Which of 10 crystals that contain tin has a density of 7.03 g/cm³, within 0.20 g/cm³? We calculate the density one candidate at a time with PBE in the unnamed plane-wave code.

Each candidate's mean atomic mass, already known, appears in the table below.

```
candidate   structure  mean atomic mass (u)
Si3GeSnC3          Pm                 38.95
ZnSnO3            R-3                 46.42
Zn5Sn             R32                 74.27
Si5Sn            P3m1                 43.19
Mn3Fe3Sn2       P-6m2                 71.22
HfSi2SnO8        Imm2                 40.11
Si3Ge4Sn        P-4m2                 61.69
Fe3Mo3Sn2       P-6m2                 86.60
GeSnC14         P-4m2                 22.47
Hf3GeSn2N8         Pm                 68.40
```

The choice of candidates was guided by earlier results for crystals that contain tin, in which a higher mean atomic mass mostly came with a higher density.

1. The first calculation, for Mn3Fe3Sn2, yields 8.52 g/cm³.
2. To bring the result down, we choose a crystal with a lower mean atomic mass, Si3Ge4Sn at 61.69 u, which gives 4.32 g/cm³.
3. The straight line through the last two points reaches the target at a mean atomic mass near 67.84 u, and Hf3GeSn2N8, whose mean atomic mass of 68.40 u is closest among those left, yields 7.16 g/cm³.

The search thus ends with this crystal as the one that was sought.